Dependence of the minimum direct gap of LiLaV2O7 (I-4m2) on strain along [110] under uniaxial stress

Calculations with r2SCAN, performed in VASP, were used to establish at which strain along [110] under uniaxial stress the minimum direct gap of LiLaV2O7 (I-4m2) came to 0.785 eV within a tolerance of 0.007 eV. No settings other than 0, +1, +2 and +3 % could be used for the runs.

A first calculation was carried out at +2 % and gave 0.768 eV. The result fell short of the target. With only one run, the direction of change was not yet known, so a further run was made at 0 %, which gave 0.836 eV. Since the target fell between the values at 0 % and +2 %, an intermediate setting, +1 %, was chosen next. The result was 0.801 eV. The search ended without a setting inside the tolerance. Results at the adjacent settings +1 % and +2 % bracketed the target of 0.785 eV, with +1 % the closer at 0.801 eV. Interpolating linearly, the target would have been reached at roughly +1.5 %.